Calculations with PBEsol, performed in Quantum ESPRESSO for one candidate at a time, are used to find which of 12 crystals that contain sulfur has a linear thermal expansion coefficient at 300 K of 16.50 ×10⁻⁶/K to within 0.60 ×10⁻⁶/K. Values of the formation energy from earlier calculations are listed below for all candidates.

| candidate | structure | formation energy (eV/atom) |
|---|---|---|
| Mg5Se4S | Immm | -1.3007 |
| Ca5Se4S | Immm | -2.0783 |
| NbCu3S4 | P-43m | -0.6284 |
| ReTeS | F-43m | -0.4149 |
| Y3PbS4 | Pm-3m | -1.6578 |
| Ca4TeS3 | Pm-3m | -1.9867 |
| PdS | P4_2/mmc | -0.4026 |
| BeS | zinc blende | -1.1157 |
| Be2SeS | P-4m2 | -0.9447 |
| CdS | NiAs type | -0.4998 |
| Pt4TeS3 | I-42m | -0.2812 |
| K8SeS3 | Pm-3m | -1.0834 |

In earlier results for crystals that contain sulfur, the crystals with a higher formation energy mostly have a smaller linear thermal expansion coefficient at 300 K. The search makes use of this.

For Pt4TeS3, the first candidate, the linear thermal expansion coefficient at 300 K comes out as 2.42 ×10⁻⁶/K. The value is below the target. A lower formation energy is therefore sought, and Y3PbS4 (-1.6578 eV/atom) is calculated next, giving 13.91 ×10⁻⁶/K. A linear estimate from the two latest results gives a formation energy of approximately -1.9681 eV/atom. Of the candidates not yet calculated, Ca4TeS3 lies nearest at -1.9867 eV/atom, and it yields 16.39 ×10⁻⁶/K. For Ca4TeS3 the result is 16.39 ×10⁻⁶/K, sufficiently close to 16.50 ×10⁻⁶/K, and the search concludes after three runs.